Our aim was to tune the strain along [0001] under uniaxial stress until the volume per atom of Ti (hcp) came within 0.01 Å³ of 17.49 Å³. All runs were done in VASP with PBE. The runs were limited to 0, +0.75, +1.5 and +2.25 %, so no other settings were available to us.

The first run, at 0 %, gives 17.36 Å³. So far the value is too low. We know that stretching a crystal usually gives it more volume, so the next step was +0.75 %, which gave 17.41 Å³. Drawing a straight line through the last two results puts the target near +1.95 %, so we ran the closest available setting, +2.25 %, and got 17.52 Å³. Following a straight line through the two latest points, the target should be at roughly +1.84 %. At +1.5 %, the closest setting available, we get 17.47 Å³. We could not find a setting that hits 17.49 Å³ within the tolerance. It sits between the results of the neighbouring settings +1.5 % and +2.25 %. Of these, +1.5 % comes closest with 17.47 Å³. Drawing a straight line between them suggests the target would be reached at about +1.80 %.